Among 12 crystals that contain tellurium, one with a density of states near the Fermi level of 0.86 states/eV per atom, within 0.02 states/eV per atom, is sought. Calculations with PBEsol in VASP 6.6.1 are run one candidate at a time. Before these calculations, the structures had been relaxed with PBE+D3(BJ).

All candidates have a known mean atomic mass. The table gives these values.

```
candidate  structure  mean atomic mass (u)
TaReTe2S2      P-6m2                114.41
Sn3Te2Se4      P-3m1                103.02
ReWTe2S2       P-6m2                114.89
TaSnTe4         P3m1                135.01
Zr3Te2Se4      P-3m1                 93.86
ReMoTe2S2      P-6m2                100.25
NbBiTe4        P-6m2                135.38
Hf2TeSe2S       P3m1                112.43
TiSnTe4         P3m1                112.83
ReTeS            R3m                115.29
NbSnTe4         P3m1                120.34
Hf3Te2Se4      P-3m1                122.95
```

Earlier results for crystals that contain tellurium show a trend. Those with a higher mean atomic mass mostly have a higher density of states near the Fermi level. We use this to guide the choice.

First, Hf2TeSe2S is calculated. The result is 0.20 states/eV per atom. The result is below the target. The next choice is NbBiTe4, with a higher mean atomic mass of 135.38 u. It gives 0.86 states/eV per atom. With 0.86 states/eV per atom, NbBiTe4 meets the target. In total, two runs were made.